A target mean nearest-neighbour distance of 1.7848 Å for ZnSiN2 (P3m1), within 0.0002 Å, is approached by varying the strain along [1-100] under uniaxial stress, with each run computed using PBEsol in SIESTA 5.4.2. The search was confined to the discrete settings -1.6, -0.8, 0, +0.8 and +1.6 %.

At 0 %, a value of 1.7842 Å is obtained. Because stretching a crystal usually moves its atoms apart and the current value was too low, +1.6 % was chosen for the next run, giving 1.7854 Å. Linear estimation based on the last two runs gives a setting of about +0.80 %. The run at +0.8 %, the closest available, results in 1.7847 Å. With this value, the target of 1.7848 Å is reached within the tolerance after three runs, and the search was stopped.